## Determination of the biaxial strain in the (0001) plane at which NbMoCN (P3m1) attains a prescribed strain normal to the plane

Runs at different values of the biaxial strain in the (0001) plane were performed with PBE in SIESTA in order to bring the strain normal to the plane of NbMoCN (P3m1) to -0.52 %, within 0.10 %. Only the settings -2.4, -1.2, +1.2 and +2.4 % could be sampled in the runs.

Starting at +2.4 %, the calculation yields -1.18 %. The last value was found to be too low. This points to the side of +1.2 %, because a crystal that is stretched in a plane usually gets thinner across it, and a value of -0.58 % was obtained with that setting. This is within the tolerance of the target, -0.52 %, and the search was ended after two runs.